The aim is to establish the biaxial strain in the (001) plane for which the in-plane stress of AlGa2As3 (Imm2) lies within 0.200 GPa of -1.962 GPa. To this end, runs at several settings were made with GFN1-xTB in tblite. Only the settings -2, -1, +1 and +2 % are accessible to calculation.

Starting at +2 %, one obtains 1.444 GPa. At this stage the result is too high. It is known that more stretching needs more tensile stress, and the search therefore moves to -1 %, where the value is -0.871 GPa. Drawing a straight line through the two most recent results, one expects the target at roughly -2.4 %. At -2 %, the nearest setting to this, the value is -1.825 GPa. The target is reached at -2 %, with -1.825 GPa. A total of three runs was needed.